# How to find the pressure that gives CaCuO2 (P4/mmm) a wanted product of resistivity and mean free path

Here we search for the pressure that gives CaCuO2 (P4/mmm) a product of resistivity and mean free path of 18.0 ×10⁻¹⁶ Ω m², with a tolerance of 0.1 ×10⁻¹⁶ Ω m², by running r2SCAN calculations in the unnamed plane-wave code. Runs are available at 0, 5, 10 and 20 GPa and at no other settings.

Our starting point is 0 GPa, which gives 18.5 ×10⁻¹⁶ Ω m². The value from the first run, made at the end of the range, is too high. The remaining settings all lie on one side, so 10 GPa comes next. It yields 17.5 ×10⁻¹⁶ Ω m². From a linear estimate through the last two runs we get about 5.0 GPa, so we run at the nearest available setting, 5 GPa. It gives 18.0 ×10⁻¹⁶ Ω m². With 18.0 ×10⁻¹⁶ Ω m² at 5 GPa, the target is met, and the search is done after three runs.

The runs described so far are summarised below, in the order in which they were done.

\begin{tabular}{lr}
\hline
pressure (GPa) & resistivity × mean free path (×10⁻¹⁶ Ω m²) \\
\hline
0 & 18.5 \\
10 & 17.5 \\
5 & 18.0 \\
\hline
\end{tabular}